### Finding the pressure that gives Zr2TiVSi4 (Pmmm) the wanted lattice parameter a

Problem: at which pressure does the lattice parameter a of Zr2TiVSi4 (Pmmm) reach 3.6453 Å, to within 0.0030 Å? We answer this with PBE calculations in VASP. Keep in mind that calculations are available only at 0, 2.5, 5 and 7.5 GPa, so the answer has to be one of these settings.

We start at 0 GPa and obtain 3.7031 Å. So far the result is too high. Recall that pressure usually shortens the lattice parameters. Following that, we try 5 GPa next and obtain 3.6637 Å. Drawing a straight line through the last two results, we expect the target at about 7.3 GPa. The nearest setting we can use is 7.5 GPa, and it gives 3.6462 Å. This meets the target of 3.6453 Å within the tolerance, so no further runs are needed.